Finding the biaxial strain in its plane that gives Si3C5 (single layer) a target mean nearest-neighbour distance

At which biaxial strain in its plane does the mean nearest-neighbour distance of Si3C5 (single layer) reach 1.5853 Å, within 0.0010 Å? Answered by LDA calculations in CP2K 2026.2. Only -1.6, -0.8, 0, +0.8 and +1.6 % are available as settings.

The first setting, 0 %, gives 1.5727 Å. Because stretching a crystal usually moves its atoms apart and the current value is too low, +0.8 % is tried next. It gives 1.5792 Å. A straight line through the last two runs reaches the target near +1.55 %. The nearest available setting is +1.6 %, which gives 1.5856 Å. That meets the target of 1.5853 Å within tolerance after three runs. Search complete.